Aim: find the share of La replaced by Y at which La2Zr2O7 (Fd-3m) has a band gap of 2.86 eV, within 0.06 eV, using PW91 in VASP. The structures were relaxed beforehand with r2SCAN, a different method. Settings are limited to 0, 25, 50, 75 and 100 %.

At 25 %, the first run gives 3.72 eV. Too high. One run gives no direction, so the second is at 0 %, giving 4.02 eV.

The linear estimate from the last two runs is about 97 %, so the next run is at 100 %, the nearest setting: 2.90 eV. This is within tolerance of the target, so the search ends.